Which of 14 films that contain zirconium has a density of states near the Fermi level of 1.306 states/eV per atom, within 0.040 states/eV per atom, is settled here by calculating the candidates one after another with PBEsol in the unnamed code.

Earlier calculations give the mean nearest-neighbour distance of each candidate, as listed below.

| candidate | crystal structure | film | mean nearest-neighbour distance (Å) |
|---|---|---|---|
| ZrHfTi2N2(100) | Cmmm | 10.4 Å | 2.110 |
| Zr2Fe(101) | I4/mcm | 10.4 Å | 2.537 |
| ZrHf2C3(10-10) | P-3m1 | 11.3 Å | 2.207 |
| ZrB2(10-11) | – | 13 Å, Zr at the surface | 2.021 |
| Th3ZrSi2Ge2(010) | – | 12 Å, Zr at the surface | 2.790 |
| ScZrGa2Ge2(010) | Amm2 | 7.7 Å | 2.734 |
| Zr3Si(110) | P4_2/n | 7.7 Å | 2.735 |
| ZrNbN2(11-20) | P-6m2 | 6.1 Å | 2.090 |
| ZrVC2(10-10) | R-3m | 3.6 Å | 2.050 |
| Zr2SiGe(010) | Pmn2_1 | 14.0 Å | 2.609 |
| Zr2Ti3Si10(001) | – | 11 Å, Zr at the surface | 2.537 |
| ZrHf4C5(100) | C2/m | 4.7 Å | 2.142 |
| Zr2Ag(001) | I4/mmm | 6.0 Å | 2.937 |
| Zr2Cu(001) | I4/mmm | 16.6 Å | 2.800 |

Among films that contain zirconium, a larger mean nearest-neighbour distance has mostly gone with a higher density of states near the Fermi level in earlier results, and the choice of candidates follows this.

The first candidate is Zr3Si(110), with a density of states near the Fermi level of 1.062 states/eV per atom. The result is too low, so the next candidate should have a larger mean nearest-neighbour distance: Zr2Ag(001), at 2.937 Å, which gives 1.782 states/eV per atom. Linear estimation from the last two results gives a mean nearest-neighbour distance of about 2.803 Å. Of the remaining crystals, Zr2Cu(001), at 2.800 Å, lies nearest, and it yields 1.292 states/eV per atom. The tolerance is satisfied, which identifies this crystal as the one the search was looking for.